Tuning the lattice parameter a of SiGe (zinc blende) by pressure

To find the pressure at which the lattice parameter a of SiGe (zinc blende) comes to 5.423 Å within 0.004 Å, we ran LDA calculations in CP2K. Only the settings 0, 1, 2, 3 and 4 GPa were available for the runs.

Starting at 0 GPa, we obtained 5.481 Å. Because pressure usually shortens the lattice parameters and the last result was too high, the next setting followed directly: 2 GPa. Its run gave 5.441 Å. A straight line through the last two runs reached the target at about 2.9 GPa. The nearest available setting was 3 GPa, which gave 5.422 Å. With that, the target was met and the search was closed.